Which of 15 crystals of space group R-3m has a minimum direct gap of 4.63 eV within 0.20 eV? Minimum direct gap is calculated one candidate at a time with HSE06@PBE in GPAW 26.7.0. The structures used had been relaxed with PBE. The candidates with their known mean atomic mass:

| candidate | mean atomic mass (u) |
|---|---|
| CaZnI2F2 | 66.21 |
| K2CdSe2O6 | 40.41 |
| Sn4BiSb3O14 | 57.87 |
| ZrSn3S8 | 58.65 |
| Ca2PI | 59.51 |
| Cs4ZrSnI12 | 125.80 |
| LiBiO2 | 61.98 |
| CaCdI2F2 | 74.05 |
| BaGeF6 | 40.49 |
| K2BrCl | 48.39 |
| CaHgI2F2 | 88.74 |
| LiGaF4 | 25.44 |
| PbSb2O6 | 60.75 |
| B6P | 13.69 |
| CdSnF4 | 51.19 |

Among crystals of space group R-3m, those with a higher mean atomic mass have mostly had a smaller minimum direct gap in earlier results, which guides the search.

The first candidate, K2CdSe2O6, gives 5.39 eV.

Above the target, so a higher mean atomic mass is tried next. K2BrCl, at 48.39 u, gives 5.61 eV.

For K2BrCl the value went the wrong way, so mean atomic mass is not the only factor. Continuing. With the value too high, the next candidate is LiBiO2, with a higher mean atomic mass (61.98 u). It yields 2.48 eV.

Linear estimate for mean atomic mass: about 52.65 u. Next CdSnF4, the nearest remaining at 51.19 u: 4.57 eV.

Close enough to 4.63 eV, so this is the crystal sought.